# Screening crystals of two elements by density

The search covers 13 crystals of two elements and seeks a density of 11.41 g/cm³, within 0.30 g/cm³. Each step is one PBE calculation in VASP. The mean atomic mass of each candidate is already known:

```
candidate	structure	mean atomic mass (u)
TaH4	F-43m	37.00
RuC5	P6/mmm	26.85
Zn2Ir	antifluorite	107.66
TiAl3	Cmmm	32.20
MgW	Pm	104.07
Cs2Ge3	Pm-3m	96.74
PbO3	Fm-3m	63.80
AsSe2	CdI2 type	77.62
CdTe	NiAs type	120.00
ZnAs	Cmmm	70.15
LiF	C2/c	12.97
LiF	Imm2	12.97
Ta2N	P6/mmm	125.30
```

The choice uses a trend from earlier results for crystals of two elements: where the mean atomic mass is higher, the density is mostly higher. First candidate: RuC5, with 4.82 g/cm³. To raise the result, the next crystal has a higher mean atomic mass: MgW, 104.07 u, giving 10.07 g/cm³. A straight line through the last two results puts the target at a mean atomic mass of about 123.78 u. Of those left, Ta2N (125.30 u) is nearest and gives 11.45 g/cm³. This is the crystal sought, and the search stops here after three runs.